I want to find the biaxial strain in the (001) plane at which ScTaIn2As2 (F222) has a density of 8.10 g/cm³, within 0.01 g/cm³. For this, I run PW91 calculations in SIESTA. The set of settings I can compute is fixed to 0, +0.75, +1.5 and +2.25 %, and no other setting can be checked.

I begin with a run at 0 % and obtain 8.37 g/cm³. The result so far is too high. Since stretching a crystal usually lowers its density, I move to +0.75 %, which gives 8.28 g/cm³. The linear estimate from the last two runs is about +2.25 %. The closest setting is +2.25 %. It gives 8.10 g/cm³. This is close enough to 8.10 g/cm³, so no further run is needed.